Search over biaxial strain in the (111) plane for a prescribed strain normal to the plane of ZrPtGe (half-Heusler)

The question addressed here is which biaxial strain in the (111) plane gives ZrPtGe (half-Heusler) a strain normal to the plane of 0.80 %, with a tolerance of 0.20 %. The answer is obtained from PBE calculations in GPAW. Runs can be carried out at -2, -1, +1 and +2 % only.

Starting at -2 %, the value obtained is 1.66 %.

With the value too high, the relation that a crystal that is stretched in a plane usually gets thinner across it determines the side on which to continue. The run at -1 % returns 0.81 %. As this lies within the tolerance, the search terminates here.